For La2SO2 (P-3m1), we look for the biaxial strain in the (0001) plane that brings the minimum direct gap to 3.506 eV, within 0.004 eV. Each run uses LDA in CP2K 2026.2. The settings we can actually compute are 0, +1.5, +3 and +4.5 %, and that is the full list.

At 0 %, our first calculation gives 3.361 eV. Starting at an end of the range, we get a value that is too low. That leaves one direction to search in. +3 % comes next and gives 3.496 eV. That step goes the right way but not far enough, so we push on to +4.5 %, which gives 3.506 eV. This one lands close enough to 3.506 eV, inside the tolerance, and the search ends.

The table below lists every run from above, in the order we ran them.

| strain (%) | minimum direct gap (eV) |
|---|---|
| 0 | 3.361 |
| 3 | 3.496 |
| 4.5 | 3.506 |